The question was which biaxial strain in the (001) plane brings the in-plane stress of Cu3AuSn4 (Pmma) to 1.27 GPa, give or take 0.20 GPa. I answered it with PBEsol runs in VASP. We can only run it at -2, -1, +1 and +2 %.

I began with a run at -2 %. It came out at -2.35 GPa. We are too low at this point. It is known that more stretching needs more tensile stress. That points to -1 %, which gives -1.34 GPa. A straight line through the last two runs reaches the target at about +1.6 %. The nearest available setting is +2 %. It gave 2.64 GPa. A linear estimate from the last two runs puts the target near +1.0 %. I used +1 %, the closest setting available. The result was 1.36 GPa. This lies within the tolerance of the target. The search took four runs.

The table below lists every run in order.

```
strain (%)  in-plane stress (GPa)
-2                          -2.35
-1                          -1.34
2                            2.64
1                            1.36
```